We want to find the strain along [001] under uniaxial stress that brings the volume per atom of TiO2 (P4_2/mnm) to 10.05 Å³, with a tolerance of 0.01 Å³, using Buckingham calculations in LAMMPS. The setting cannot be varied freely here, because results can be obtained at -2.4, -1.6, -0.8 and 0 % and at no other values.

We begin at −2.4 % and obtain 10.01 Å³. At this stage the value is too low. It is known that stretching a crystal usually gives it more volume, and so the setting −1.6 % should bring the value closer to the target. The run gives 10.05 Å³. The result is within the tolerance of the target, so we stop here, having made two runs.